This entry determines, by calculations with rSCAN in GPAW, the biaxial strain in its plane that brings the ionisation energy of PbI2 (single layer) to 6.775 eV within 0.005 eV. Only the settings -1, -0.5, 0, +0.5 and +1 % may be used for the runs.

The search begins at 0 %, which gives 6.727 eV. This is too low, and a single run cannot show which way to move, so a second run is made at +1 %. It gives 6.777 eV. That result lies within the tolerance, and the search is complete. Exactly 6.775 eV would correspond, on interpolation between the runs, to about +0.960 %.